The task is to identify, among 14 crystals of four elements, a crystal whose mean nearest-neighbour distance equals 2.895 Å within 0.030 Å. Calculations are performed with LDA in SIESTA 5.4.2 for one candidate at a time. To guide the search, we use the mean atomic mass, which is known for each candidate and is shown below.

| candidate | structure | mean atomic mass (u) |
|---|---|---|
| Cd4TeSe2S | Cm | 95.91 |
| ZrHfTe2Se2 | Pm | 113.81 |
| Pb4TeSeS2 | Pm | 137.44 |
| Al6CoNiCu4 | P2/m | 44.48 |
| Mg2Zn3TeS4 | R3m | 50.06 |
| KBa2BrO6 | Fm-3m | 48.97 |
| ZnCdRh4O8 | F-43m | 51.24 |
| GaIn2AsP2 | P3m1 | 72.71 |
| GaAgSeS | Pm | 72.16 |
| Pd2Pt2SiGe3 | Pm | 106.12 |
| ZrV5CN5 | P3m1 | 35.66 |
| Ta3Ge2Pb3C4 | P3m1 | 113.15 |
| MgZnPI | P3m1 | 61.89 |
| MgZn2SeS2 | I-4m2 | 49.69 |

Since earlier results for crystals of four elements show a larger mean nearest-neighbour distance mostly accompanying a higher mean atomic mass, this relation serves as a guide in the search.

1. We begin with MgZnPI, and the calculation gives 2.414 Å.
2. Because the last result is too low, we move to ZrHfTe2Se2, whose mean atomic mass of 113.81 u is higher. The calculation yields 2.712 Å.
3. This is too low, so the next candidate should have a higher mean atomic mass. We choose Pb4TeSeS2, whose mean atomic mass is 137.44 u, and obtain 2.906 Å.

With this value inside the tolerance, the crystal sought has been found, and the search ends after three runs.